Calculations with PBEsol in VASP 6.6.1 are used to find the biaxial strain in the (11-20) plane at which the mean nearest-neighbour distance of Cd3TeSeS (P3m1) comes to 2.582 Å, allowing a deviation of 0.001 Å. Only the settings -3, -2, -1 and 0 % are accessible to calculation.

A first calculation at 0 % yields 2.609 Å. The next run uses -2 % and gives 2.590 Å. This setting was chosen because the value so far was too high, and stretching a crystal usually moves its atoms apart.

A straight line through the last two runs reaches the target at about -2.8 %. The nearest available setting is -3 %, which gives 2.582 Å. It agrees with the target of 2.582 Å within the tolerance, which concludes the search.